Problem: find the pressure at which the mean nearest-neighbour distance of MoN (NiAs type) reaches 2.169 Å within 0.001 Å. The mean nearest-neighbour distance is calculated with PET-OMat-S in UPET 0.3.1. Calculations are available only at the following settings: 0, 2.5, 5, 7.5 and 10 GPa.

The first run, at 0 GPa, gives 2.179 Å. The setting 2.5 GPa is chosen next, since the value so far is too high and pressure usually brings the atoms closer together. The calculation at 2.5 GPa gives 2.174 Å. From the last two runs a linear estimate gives about 5.0 GPa, so the next run is at 5 GPa, the nearest setting to it. It returns 2.169 Å. The tolerance is met, and no further runs are needed. The search took three runs.